The biaxial strain in the (110) plane required for the minimum direct gap of HfSi2GeO8 (I-4m2) to reach 1.729 eV, within a tolerance of 0.020 eV, is located by a series of PBEsol runs in VASP. The search was confined to the discrete settings -1, 0, +1 and +2 %.

A value of 1.349 eV results from the initial calculation at +2 %. The value from the first run at an extreme setting was found to be too low, which left settings on one side only. 0 % was taken next and gave 1.613 eV. From a straight line through the two most recent results, the target is expected at about -0.9 %. At -1 %, the nearest available setting, 1.732 eV is obtained. The result falls within the tolerance, and the search was terminated at this point.